Candidates for a target band gap among crystals of two elements

Which of 12 crystals of two elements has a band gap of 3.1 eV within 0.2 eV? Candidates are calculated one at a time with mTASK in VASP. Structural relaxation was done separately, with HSE06+D3, prior to these calculations. For guidance, the already known mean atomic mass of the candidates is tabulated below.

```
candidate	structure	mean atomic mass (u)
SnF4	C2/c	38.94
CO2	Pbcn	14.67
SiTe2	P2_1/c	94.43
GaS	R-3m	50.89
SnS2	P6_3mc	60.94
Te2C	rutile	89.07
GaSe	R-3m	74.35
GaTe	R-3m	98.66
CS2	rutile	25.38
WS2	R3m	82.65
P2Se3	P2_1/c	59.77
GeBr3	R-3	78.09
```

Guide for crystals of two elements: a higher mean atomic mass mostly means a smaller band gap, according to earlier results.

1. The first candidate is SnS2, with a band gap of 2.5 eV.
2. The result is below the target, so the next candidate has a lower mean atomic mass: GaS, at 50.89 u. It gives 3.1 eV.

This crystal meets the target of 3.1 eV within tolerance. The search ends after two runs.